We are given 8 films that contain aluminium and need one with an electron affinity of 4.18 eV, to within 0.03 eV. Candidates are calculated one by one using HSE06+D3(BJ) in VASP. These values were computed on structures relaxed beforehand with PBEsol. From earlier calculations we already have the band gap for every candidate:

```
candidate,crystal structure,film,band gap (eV)
AlGa2InSb4(11-20),P3m1,11.0 Å,1.4
Al5As4P(100),Imm2,8.0 Å,1.9
Al2In3SbAs4(010),Cm,6.4 Å,0.9
AlSb(110),zinc blende,10.9 Å,1.1
Na3AlP2(001),Ibam,4.5 Å,1.3
AlGaSbP(11-20),P3m1,6.1 Å,1.0
Al4C3(11-20),R-3m,5.0 Å,0.9
AlGaPN(11-20),P3m1,5.2 Å,2.0
```

Among films that contain aluminium, earlier results show that the electron affinity is mostly smaller where the band gap is larger. This rule guides the search.

We begin with Al5As4P(100) and obtain 4.05 eV. To bring the value up, the next candidate has a smaller band gap: AlGa2InSb4(11-20) (1.4 eV). It returns 3.71 eV. Contrary to expectation, AlGa2InSb4(11-20) takes us further from the target, a sign that band gap is not all that counts. We continue searching. As the value falls short of the target, the next candidate should have a smaller band gap. This is AlSb(110), at 1.1 eV, which gives 4.18 eV. This is the crystal we were looking for, so the search ends.